At which biaxial strain in its plane does the film height of Zr2P2BrCl (single layer) come to 7.526 Å, within 0.010 Å? We settle this by calculations with PET-OMat-S in UPET. Calculations are available only at the following settings: -2, -1, 0, +1 and +2 %.

At +1 %, the first run gives 7.377 Å. The value is below the target, but a single run does not show the direction, so we try 0 % next and obtain 7.425 Å. Drawing a straight line through the two most recent results, the target lies at roughly −2.1 %. At the nearest setting, −2 %, the result is 7.532 Å. That is close enough to the target of 7.526 Å, and the search stops.